Goal: among 11 crystals of space group Cmmm, find one whose Fermi velocity is 4.279 ×10⁵ m/s, allowing 0.200 ×10⁵ m/s either way. We run PBE in FLEUR MaX-R8.1 for one candidate at a time. These calculations start from structures that had already been relaxed with PBEsol.

Here are the candidates with their known mean atomic mass:

```json
[
  {"candidate": "CuPd3", "mean atomic mass (u)": 95.7},
  {"candidate": "NbW", "mean atomic mass (u)": 138.4},
  {"candidate": "Fe2CoPd", "mean atomic mass (u)": 69.3},
  {"candidate": "CoRu", "mean atomic mass (u)": 80.0},
  {"candidate": "NbWMo2", "mean atomic mass (u)": 117.2},
  {"candidate": "Ti2SnO", "mean atomic mass (u)": 57.6},
  {"candidate": "TaW", "mean atomic mass (u)": 182.4},
  {"candidate": "TiW", "mean atomic mass (u)": 115.9},
  {"candidate": "MnCo", "mean atomic mass (u)": 56.9},
  {"candidate": "AgW3", "mean atomic mass (u)": 164.8},
  {"candidate": "VW", "mean atomic mass (u)": 117.4}
]
```

The choice is guided by a trend seen in earlier results for crystals of space group Cmmm: the ones with a higher mean atomic mass mostly have a higher Fermi velocity.

The first candidate is NbWMo2, and its Fermi velocity comes out as 7.218 ×10⁵ m/s. That is too high. The next candidate, MnCo, has a lower mean atomic mass (56.9 u) and gives 2.680 ×10⁵ m/s. From the last two results, a straight line suggests a mean atomic mass of about 78.1 u. Among the remaining crystals, CoRu with 80.0 u is closest. It gives 3.417 ×10⁵ m/s. Drawing a straight line through the last two points, the target should be near a mean atomic mass of 107.0 u. We take TiW (115.9 u), the nearest one left, and get 4.140 ×10⁵ m/s. This is close enough to the target of 4.279 ×10⁵ m/s, so the search ends with this crystal after four runs.